The question is at which biaxial strain in the (001) plane the density of K4CrCuS4 (I222) reaches 2.77 g/cm³, within 0.01 g/cm³. It is answered by calculations with LDA in CP2K 2026.2. At settings other than -1, 0, +1 and +2 %, no runs could be done.

The first run, at 0 %, gives 2.80 g/cm³. The current result is too high, and stretching a crystal usually lowers its density. This fixes the side on which the next setting is chosen. At +1 % the calculation gives 2.77 g/cm³. The deviation from the target is now within the tolerance, and the search is concluded.